The goal is a crystal with a formation energy of −0.60 eV/atom. A deviation of up to 0.04 eV/atom is accepted. There are 15 crystals that contain cobalt to choose from. We calculate them one by one with PBEsol in the unnamed code.

For each candidate, the mean nearest-neighbour distance is known from earlier work. The table collects these results.

| candidate | structure | mean nearest-neighbour distance (Å) |
|---|---|---|
| CoPdSiGe | Pm | 2.33 |
| Co3PtSi8 | C2/m | 2.30 |
| CoRh | WC type | 2.56 |
| NbCoSi2 | P4/mmm | 2.60 |
| Co3Ni3Pd | R3m | 2.44 |
| CoNiRu2 | Pmmm | 2.55 |
| MgCo3O4 | P3m1 | 1.93 |
| CoRu3Si8 | Pm-3m | 2.32 |
| ZrTi2Co2 | I4/mmm | 2.46 |
| FeCoTe2 | Imm2 | 2.53 |
| CoNi2Cu4Pt | P4/mmm | 2.50 |
| Hf6Co3NiSi6 | Cm | 2.42 |
| Co3Rh | Cu3Au type | 2.52 |
| ZrHfCo4Si4 | Cmmm | 2.35 |
| Hf3Co2Si3 | Cmcm | 2.42 |

In earlier results for crystals that contain cobalt, the mean nearest-neighbour distance and the formation energy mostly rise together. A larger mean nearest-neighbour distance thus points to a higher formation energy. This guides the choice.

The first candidate is CoNiRu2. Its formation energy comes out at 0.16 eV/atom. Too high. The next candidate should have a smaller mean nearest-neighbour distance. Co3PtSi8, at 2.30 Å, gives −0.57 eV/atom. This crystal meets the target of −0.60 eV/atom. No more candidates need testing.